# Search of crystals that contain scandium for a given effective hole mass

Which of 15 crystals that contain scandium has an effective hole mass of 0.80 mₑ, within 0.10 mₑ? Candidates are calculated one by one with PBE in the unnamed code. Earlier calculations supply minimum direct gap for all candidates, listed below.

| candidate | structure | minimum direct gap (eV) |
|---|---|---|
| Sc2Al3BN6 | Cm | 2.9 |
| BaLiScTeO6 | F-43m | 1.5 |
| Sc2Zn2CdO6 | R3m | 1.3 |
| Sc4AlGaN6 | C2/m | 1.0 |
| ScInCdO4 | R3m | 1.3 |
| KSc2TaO6 | P4mm | 2.0 |
| LaSc2BiO6 | P-3m1 | 2.2 |
| Y2ScAlN4 | I4/mmm | 0.5 |
| KScF4 | I-4m2 | 6.1 |
| ScAlO3 | P4/mbm | 2.3 |
| LaSc2BiO6 | R32 | 1.9 |
| LaScO3 | I4/mcm | 3.3 |
| Y2Sc2AlIn3N8 | P2 | 1.1 |
| Sc2AlGaInN5 | Cm | 2.0 |
| YSc2N3 | Cmcm | 0.5 |

Guide for the selection: in earlier results for crystals that contain scandium, minimum direct gaps and effective hole masses mostly rise together.

First candidate: Y2Sc2AlIn3N8. Effective hole mass: 0.65 mₑ.

Result too low. Next candidate Sc2Zn2CdO6, minimum direct gap 1.3 eV, larger than before. Result 0.89 mₑ.

Match found after two runs: this is the crystal that was sought.